Which of 10 crystals that contain gallium has a minimum optical phonon frequency of 42.50 cm⁻¹, to within 4.00 cm⁻¹? I answer it with PBE in Quantum ESPRESSO 7.5, one candidate after another.

The bulk modulus of each candidate is known from earlier calculations and appears in the table below.

```
candidate	bulk modulus (GPa)
AlGa2P2N (Imm2)	98.8
AlGaInP3 (Cm)	72.3
Ga3BiP2 (I-4m2)	57.2
AlGa2As2P (I-4m2)	68.0
Al2GaInSb4 (P-42m)	44.9
AlGa2As2P (P3m1)	67.8
GaAlN2 (P4/mmm)	233.0
Al2GaInN4 (P-42m)	168.4
AlGaBi2 (P-4m2)	36.2
AlGa2Sb3 (Imm2)	48.4
```

The choice follows a trend from earlier results for crystals that contain gallium: a higher bulk modulus mostly comes with a higher minimum optical phonon frequency.

For AlGa2Sb3, the first candidate, the minimum optical phonon frequency comes out at 55.00 cm⁻¹. The value is too high. Next is AlGaBi2, with a lower bulk modulus of 36.2 GPa, and it gives 34.62 cm⁻¹. A straight line through the last two results puts the target at a bulk modulus of about 40.9 GPa. Of the crystals left, Al2GaInSb4 comes nearest (44.9 GPa), and it gives 44.81 cm⁻¹. This meets the target 42.50 cm⁻¹ within the tolerance, and the search ends with this crystal.